A search of crystals that contain gallium for a given band gap

The question to be answered is which of 14 crystals that contain gallium has a band gap of 0.46 eV, within 0.07 eV. The band gap is calculated for one candidate at a time with SCAN in VASP 6.6.1. Prior to these calculations, each crystal structure was relaxed with PBEsol. The mean atomic mass of each candidate is already known and is listed below.

```
candidate   structure  mean atomic mass (u)
Al2Ga2SbN3         Pm                  44.6
GaAlSb2            Cm                  85.1
Ga6AgIr         P-6m2                  89.8
Zn3AlGaN4          Cc                  38.8
AlGaCu2S4         I-4                  44.0
GaAgHg2S4      Pmn2_1                  88.4
AlGaInP3         Pmm2                  50.7
Ga2Cd3Pt3        Pmm2                 132.7
GaIn2BN4         P3m1                  45.8
AlGaSbP          Pmm2                  62.4
Ga2PN           P-4m2                  46.1
GaFeO3            R3c                  34.7
GaAgSeO           R3m                  68.1
AlGaB2N4          R3m                  21.8
```

The selection is guided by earlier results for crystals that contain gallium, in which a higher mean atomic mass mostly accompanies a smaller band gap. The search is begun with GaFeO3, for which 1.14 eV is obtained. Since the result exceeds the target, the next candidate should have a higher mean atomic mass. AlGaSbP is chosen (62.4 u), and 0.46 eV is obtained. The search is concluded here, as this crystal gives the required value.